**Density of states near the Fermi level across crystals that contain ruthenium: progress toward a match**

Our aim was to identify, among 12 crystals that contain ruthenium, a crystal with a density of states near the Fermi level of 0.297 states/eV per atom to within 0.020 states/eV per atom. Each candidate's density of states near the Fermi level was calculated in turn with r2SCAN+rVV10 in VASP 6.6.1. We took the crystal structures as relaxed earlier with r2SCAN.

The mean atomic mass of every candidate is already known and is listed in the table below.

```
candidate       structure  mean atomic mass (u)
TaAlRhRu             P4mm                 103.0
Al2CuRu              Cmme                  54.6
CoRu7               P-6m2                  95.8
TiNbAl2Ru4           R-3m                  74.9
Ru2P         antifluorite                  77.7
Ta3Ru                Cmcm                 161.0
Ba2ZrRuO6          P4/mmm                  56.3
Ni2Ir3RuSi3          P3m1                  97.7
Ti2Ru3MoSi3          Amm2                  64.3
CoNiRuSi6            Imm2                  43.0
Sr2HfRuO6            I4/m                  55.1
TiRu            CsCl type                  74.5
```

Since earlier work on crystals that contain ruthenium found that a higher mean atomic mass usually accompanies a higher density of states near the Fermi level, the candidates were chosen with this in mind. The search opened with Ru2P, which gave 1.231 states/eV per atom. This is too high, so we turned next to a crystal with a lower mean atomic mass, namely CoNiRuSi6, whose mean atomic mass is 43.0 u. It gave 0.310 states/eV per atom. This is the crystal that was sought, so the search ended here after two runs.